Identifying, among crystals that contain cadmium, a crystal with a given formation energy

Among 10 crystals that contain cadmium, a crystal with a formation energy of -0.46 eV/atom, within 0.04 eV/atom, was sought by calculating the formation energy of one candidate after another with LDA in GPAW. Each candidate's mean atomic mass, which is known in advance, appears in the following table.

| candidate | structure | mean atomic mass (u) |
|---|---|---|
| CdHgTeS | R3m | 118.2 |
| ZnCd3TeSe2S | Amm2 | 90.0 |
| ScCdS2Cl | P2/m | 51.4 |
| MgCdSe2 | I-42d | 73.7 |
| Zn5CdHg2Se8 | Pm | 92.0 |
| CdZnS2 | P3m1 | 60.5 |
| CdPbS2 | R3m | 95.9 |
| Zn5CdTe6 | C222 | 100.4 |
| CdHg4Te5 | Imm2 | 155.3 |
| Cs2CdHgCl6 | Fm-3m | 79.2 |

Earlier results for crystals that contain cadmium show that those with a higher mean atomic mass mostly have a higher formation energy, and this trend guided the choice.

Starting with CdHgTeS, the calculation gives a formation energy of -0.31 eV/atom.

As the value is above the target, Zn5CdTe6 is chosen next for its lower mean atomic mass of 100.4 u, and it gives -0.27 eV/atom.

With Zn5CdTe6, the result moved away from the target despite the rule of thumb, a sign that the mean atomic mass does not account for everything. As the value is above the target, ZnCd3TeSe2S is chosen next for its lower mean atomic mass of 90.0 u, and it gives -0.49 eV/atom.

Its result meets the target of -0.46 eV/atom within the tolerance, which identifies it as the crystal sought.